Among 11 crystals that contain tellurium, I looked for one with an effective electron mass of 0.172 mₑ, within 0.020 mₑ, calculating the effective electron mass with r2SCAN in VASP for one candidate at a time.

The table below lists the minimum direct gap of each candidate, as known from earlier calculations.

```
candidate,structure,minimum direct gap (eV)
Zn2TeSe,Pm,1.497
Zn3Be2TeS4,R3m,1.893
Mg2PbTe2Se,Imm2,1.943
Mg3Zn2Cd3Te8,Pm,1.643
Mg3Zn2CdTe6,Pm,1.776
HgPb3Te4,R3m,0.849
Y2GeTe4,I-4m2,0.811
MgBe3Te4,P-43m,2.522
AlGaCdTe4,I-4,2.054
In4Te5S,Cm,0.970
Cd4TeS3,P-43m,1.121
```

Among crystals that contain tellurium, a larger minimum direct gap has mostly gone together with a larger effective electron mass in earlier results, and this guided the search.

For AlGaCdTe4, the first candidate, the result was 0.564 mₑ.

That is too high, so I took a crystal with a smaller minimum direct gap next: Y2GeTe4, with a minimum direct gap of 0.811 eV. It gave 0.160 mₑ.

This result, 0.160 mₑ for Y2GeTe4, is within the tolerance, so the search ended after two runs.